**A target maximum zone-centre phonon frequency without LO shift among crystals of space group Pm**

The aim here is to find, among 9 crystals of space group Pm, one with a maximum zone-centre phonon frequency without LO shift of 694.11 cm⁻¹ to within 10.00 cm⁻¹. Each candidate is calculated in turn using r2SCAN in the unnamed plane-wave code. The table below summarizes what earlier calculations give for the bulk modulus of each candidate.

| candidate | bulk modulus (GPa) |
|---|---|
| Mg2ZnCdO4 | 123.5 |
| MgScGaSnN4 | 146.6 |
| AlInBiAs | 50.2 |
| Si7Sn | 86.3 |
| In2AsP | 62.8 |
| Al4SbAsP2 | 75.0 |
| In4SbAsP2 | 57.0 |
| Ga4SbAsP2 | 72.2 |
| YMgGaSnN4 | 133.5 |

For crystals of space group Pm, a higher bulk modulus has mostly gone along with a higher maximum zone-centre phonon frequency without LO shift in earlier results. That trend guides which candidate to try.

The first candidate is YMgGaSnN4, with a maximum zone-centre phonon frequency without LO shift of 659.07 cm⁻¹. The last result is too low, which points to a crystal with a higher bulk modulus. For MgScGaSnN4, with 146.6 GPa, we get 691.47 cm⁻¹. So this crystal is the one sought, found in two runs.